# Finding the right biaxial strain in the (111) plane for a chosen Drude plasma energy in ScAl3 (Cu3Au type)

At which biaxial strain in the (111) plane does the Drude plasma energy of ScAl3 (Cu3Au type) reach 5.77 eV, within 0.01 eV? Calculations with PBEsol in the unnamed code can answer this. Runs were possible at a fixed set of settings only. These were 0, +0.8, +1.6 and +2.4 %.

The search begins at +2.4 %, with a result of 5.66 eV. The first run sat at one end of the range of settings, and its value was too low. That leaves only settings on one side. The next run uses +0.8 %. It gives 5.72 eV. A linear estimate from the last two results points to about -0.53 %. We run the closest setting, 0 %, and get 5.77 eV. The value is within the tolerance. No further runs are needed.